To identify which of 10 crystals of space group C2/m reaches a longitudinal speed of sound of 8.41 km/s within 0.10 km/s, the longitudinal speed of sound is calculated candidate by candidate with PBE as implemented in GPAW. For all candidates the mean atomic mass is available beforehand, as given below.

| candidate | mean atomic mass (u) |
|---|---|
| KYC4 | 29 |
| Ca4SeCI2 | 63 |
| Ca4CSI2 | 57 |
| Pb6SeS5 | 124 |
| Ca4TeCI2 | 69 |
| Si | 28 |
| LiPSe2 | 49 |
| K5Br2Cl3 | 46 |
| Na2ZnGeO4 | 31 |
| Na3Ag2Cl5 | 46 |

For crystals of space group C2/m, it is known from earlier results that the longitudinal speed of sound is mostly lower where the mean atomic mass is higher. This relation served as a guide in the search.

1. The first candidate is Na2ZnGeO4, for which a longitudinal speed of sound of 6.36 km/s is obtained.
2. The value is too low, and Si, having a lower mean atomic mass of 28 u, is therefore examined. It gives 8.34 km/s.

This crystal meets the target within the tolerance and is thus the one being looked for.